For WMo7N8 (P-6m2), the biaxial strain in the (0001) plane is to be found at which the volume per atom equals 10.4 Å³ within 0.1 Å³. Runs are made with PET-OMat-S in UPET 0.3.1. Only the settings -0.8, 0, +0.8 and +1.6 % can be used for runs.

The search is begun at 0 %, where 10.1 Å³ is found. The current value being too low, the next setting is taken on the side indicated by the fact that stretching a crystal usually gives it more volume. At +1.6 %, 10.4 Å³ is found. Agreement with the target within the tolerance is reached, and the search is closed, two runs having been made.